**Progress on finding a wanted ionisation energy among films that contain selenium**

We search 12 films that contain selenium for one with an ionisation energy of 6.076 eV, within 0.050 eV, and calculate the ionisation energy with HSE06@PBE in GPAW for one candidate at a time. Before these calculations, PBE relaxes all crystal structures.

The following table collects the band gap of the candidates from earlier calculations.

```
candidate         crystal structure                     film  band gap (eV)
NaAgSe(110)                       –  10 Å, Ag at the surface            1.3
Ge2Sn2Te3Se(010)                 Cm                    4.3 Å            1.2
GeSn2Te2Se(010)              P2_1/m                    6.5 Å            0.9
NaBiSe2(001)                  Fd-3m                    9.1 Å            1.8
Zn2TeSe(11-20)                 P3m1                    8.4 Å            2.6
Al2SeS(100)                  Pmn2_1                    3.7 Å            3.0
NaBiSeS(11-20)                  R3m                    8.3 Å            2.4
Zn2SeS(10-10)                P6_3mc                    3.4 Å            3.3
Pb3TeSeS(010)                  Imm2                    6.3 Å            1.7
CsBSe3(001)                  P2_1/c                    6.1 Å            2.5
ZnCd3Te2Se2(010)                 Cm                    6.6 Å            2.2
Pb3TeSe2(100)                  Immm                    8.9 Å            1.3
```

Earlier results for films that contain selenium show that those with a larger band gap mostly have a higher ionisation energy, and this guides the choice.

1. Our first calculation, for ZnCd3Te2Se2(010), yields an ionisation energy of 5.943 eV.
2. To bring the value up, we take CsBSe3(001), a crystal with a larger band gap of 2.5 eV. The result is 5.107 eV.
3. CsBSe3(001) does not follow the rule of thumb: its result moves away from the target. Other factors besides band gap play a part, and we keep searching. We are below the target and move to a larger band gap: Al2SeS(100), at 3.0 eV, yields 6.133 eV.
4. The last value lies above the target, so the next candidate needs a smaller band gap. We choose Zn2TeSe(11-20) (2.6 eV), which gives 6.070 eV.

This crystal meets the criterion, and the search closes.